For FeCoNi2 (Pmm2), the task is to find the biaxial strain in the (001) plane at which the mean nearest-neighbour distance comes to 2.47 Å, give or take 0.01 Å. The runs were done with MEAM in LAMMPS 22 Jul 2025. Since the calculations can only be done at -3, -2, -1 and 0 %, the question really comes down to which of these settings gets closest.

A first run at 0 % gives 2.50 Å.

The current result is too high, and stretching a crystal usually moves its atoms apart. Putting those two together, the next setting to try was −2 %. It gave 2.47 Å. So −2 % does it, with 2.47 Å against a target of 2.47 Å. In total the search needed two runs.